Among 9 crystals of four elements, we looked for one with a band gap of 2.786 eV, allowing 0.100 eV, and evaluated the candidates one by one with LDA in GPAW. The geometries used here come from earlier relaxations with PBEsol.

Below, each candidate is shown with its known mean atomic mass.

| candidate | mean atomic mass (u) |
|---|---|
| LiTa2AgTe6 (C2/m) | 124 |
| Cd5PbSe4S2 (Cm) | 96 |
| CuBiSeO (P4/nmm) | 92 |
| BaSrHf2O6 (Imm2) | 68 |
| Mg2CdC3N6 (C2/m) | 23 |
| Na2PIO8 (P3) | 28 |
| GaSnPbH (P3m1) | 99 |
| Al4BSbAs4 (Imm2) | 54 |
| KLiNb2O6 (R3) | 33 |

The choice is guided by earlier results for crystals of four elements, in which a higher mean atomic mass mostly came with a smaller band gap.

A first calculation for Cd5PbSe4S2 yields a band gap of 0.585 eV. Since the result is too low, we chose KLiNb2O6, whose mean atomic mass is lower at 33 u, and obtained 2.663 eV. Joining the last two results by a straight line suggests a mean atomic mass of roughly 29 u. The closest remaining candidate is Na2PIO8, at 28 u, which yields 0.000 eV. Against the rule of thumb, Na2PIO8 took the value further from the target, which shows that the mean atomic mass alone does not decide the outcome. The search went on. Since the result is too low, we chose Mg2CdC3N6, whose mean atomic mass is lower at 23 u, and obtained 2.743 eV. The target, 2.786 eV, is thus matched within the tolerance, and the search ends with this crystal after four runs.